**Adjustment of biaxial strain in its plane to obtain a prescribed electron affinity for BiSbTe3 (single layer)**

The target is an electron affinity of 3.613 eV for BiSbTe3 (single layer), with an accepted deviation of 0.050 eV. The required biaxial strain in its plane is found from a series of HSE06@PBE calculations in GPAW. Prior to these calculations, all structures were relaxed with PBEsol. Runs are possible at the following settings only: -3, -1.5, 0, +1.5 and +3 %.

The search is started at +1.5 %, where 4.337 eV is found. As the value exceeds the target and the direction of change is not yet known, a further run at -1.5 % is carried out. It yields 3.820 eV. From a linear estimate based on the last two results, the target is expected near -2.7 %. The closest setting that can be used is -3 %, where 3.581 eV is obtained. This is within the tolerance around the target of 3.613 eV, and the search is ended after three runs.